A wanted maximum zone-centre phonon frequency without LO shift and where to find it among crystals that contain gold

Using PET-OMAD-S in UPET, we calculate the maximum zone-centre phonon frequency without LO shift of 9 crystals that contain gold one at a time until we find one that reaches 222.6 cm⁻¹ within 7.0 cm⁻¹. For each candidate the mean atomic mass is already known, as the following table shows.

| candidate | structure | mean atomic mass (u) |
|---|---|---|
| TiInAu | half-Heusler | 119.89 |
| TiAlAu2 | Heusler | 117.20 |
| In3Au2Bi | R3m | 157.90 |
| Cu2AuBr3 | P3m1 | 93.96 |
| Li2InAu | F-43m | 81.42 |
| Li6InAuS4 | R-3 | 40.14 |
| Zn3Au | Cu3Au type | 98.28 |
| ScAuSi | half-Heusler | 90.00 |
| ScAu2 | I4/mmm | 146.30 |

Since earlier results for crystals that contain gold mostly pair a higher mean atomic mass with a lower maximum zone-centre phonon frequency without LO shift, we can use the mean atomic mass to steer the search among these candidates.

Beginning with Li2InAu, we find a maximum zone-centre phonon frequency without LO shift of 355.9 cm⁻¹. This is too high, so a crystal with a higher mean atomic mass is chosen next: TiInAu, with a mean atomic mass of 119.89 u. It gives 200.9 cm⁻¹. The straight line through the two most recent results reaches the target at a mean atomic mass of about 114.50 u. Choosing the nearest remaining crystal, TiAlAu2 with 117.20 u, we find 226.8 cm⁻¹. This crystal thus meets the target of 222.6 cm⁻¹ within the tolerance, and the search is complete after three runs.